The task is to pick, from 11 crystals that contain germanium, one with a minimum direct gap of 5.439 eV, allowing 0.200 eV either way. The minimum direct gap of each candidate is calculated with HSE06@PBE in GPAW, one at a time. The structures themselves come from an earlier relaxation with r2SCAN, not from the method used for the properties. The mean atomic mass is already known for every candidate and is listed in the table below.

| candidate | mean atomic mass (u) |
|---|---|
| ZrGeO3 (P4mm) | 42.37 |
| HfGeO4 (P-6m2) | 52.52 |
| Si3GeO8 (P-4) | 23.74 |
| MgCdWGeO6 (R3) | 48.92 |
| GeSnO4 (P-6m2) | 42.56 |
| Si3Ge3N8 (C2) | 29.59 |
| Ge2SnTe3 (Immm) | 107.80 |
| GeO2 (P4_12_12) | 34.88 |
| Ge4Te3Se (C2/m) | 94.04 |
| GeO2 (P6_222) | 34.88 |
| HfGe2N4 (Pm) | 54.25 |

Earlier results for crystals that contain germanium show that those with a higher mean atomic mass mostly have a smaller minimum direct gap. We used this to guide our choice of candidates.

The first candidate is GeSnO4, and its minimum direct gap comes out as 4.026 eV. That lies below the target, so we move to Si3GeO8, which has a lower mean atomic mass of 23.74 u. The calculation gives 7.198 eV. This is too high, so we next take a crystal with a higher mean atomic mass: ZrGeO3, whose mean atomic mass is 42.37 u. It gives 3.560 eV. We need to bring the value up, so the next crystal should have a lower mean atomic mass. We pick GeO2 (P4_12_12) (34.88 u) and get 5.420 eV. That matches the target of 5.439 eV, and so this crystal is the one sought. The search took four runs in total.